Objective: the biaxial strain in the (001) plane at which WSiGe (I4mm) has a strain normal to the plane of 0.70 %, to within 0.10 %. Method: PET-MAD-S 1.6 as implemented in UPET. Calculations are available only at the following settings: -3, -1.5, +1.5 and +3 %.

At -3 %, the initial calculation yields 1.37 %. The current value is too high. Since a crystal that is stretched in a plane usually gets thinner across it, the next run uses +1.5 % and gives -0.66 %. A straight line through the last two runs reaches the target at about -1.5 %. The nearest available setting, -1.5 %, gives 0.71 %. This lies within the tolerance, and the search ends.